# Finding the biaxial strain in the (010) plane at which Cu2PbO2 (C2/c) reaches a chosen minimum direct gap

Here I looked for the biaxial strain in the (010) plane that gives Cu2PbO2 (C2/c) a minimum direct gap of 1.791 eV, allowing a deviation of 0.002 eV. All runs used HSE06 in VASP. Before these calculations, the structures were relaxed with r2SCAN, which is a different method from the one used for the values here. Since the calculations can only be done at -2.25, -1.5, -0.75 and 0 %, the question really comes down to which of these settings gets closest.

Starting at 0 %, the value is 1.708 eV. Starting at an extreme setting has a useful consequence here: the value was too low, so every remaining candidate lies on the same side. The next run used -1.5 % and returned 1.797 eV. The results at -1.5 % and 0 % bracket the target. A run at -0.75 %, between them, gives 1.792 eV. This is close enough to the target of 1.791 eV, and the search ends after three runs.